To determine at which strain along [001] under uniaxial stress the uniaxial stress of GaIn4Sb5 (Imm2) comes to -0.907 GPa (within 0.090 GPa), we performed a series of PBE calculations with VASP. Runs can be carried out only at -2.4, -1.2, +1.2 and +2.4 %, with no intermediate settings.

A first calculation at +2.4 % gives a value of 0.961 GPa. So far the value is too high. It is known that more stretching needs more tensile stress, and the search therefore continues with +1.2 %, for which we obtain 0.471 GPa. A straight line through the last two runs reaches the target at about -2.2 %. The nearest available setting is -2.4 %, which gives -0.858 GPa. This agrees with the target of -0.907 GPa within the tolerance, and the search therefore ends here.